### Finding the pressure that gives CsF (rock salt) a target volume per atom

This workflow looks for the pressure that brings the volume per atom of CsF (rock salt) to 25.3 Å³, with a tolerance of 0.1 Å³. The calculations use PBEsol in Quantum ESPRESSO. Runs are available only at the following settings: 0, 1, 2 and 3 GPa.

The starting point is 3 GPa, and the result there is 24.0 Å³.

Because pressure lowers the volume per atom, and the value so far is too low, the workflow moves to 2 GPa. This run gives 24.6 Å³.

The last two results define a straight line that reaches the target at about 0.8 GPa. Since the closest setting available is 1 GPa, the next run uses it and gives 25.3 Å³.

The search is complete after three runs, because this value is within the tolerance.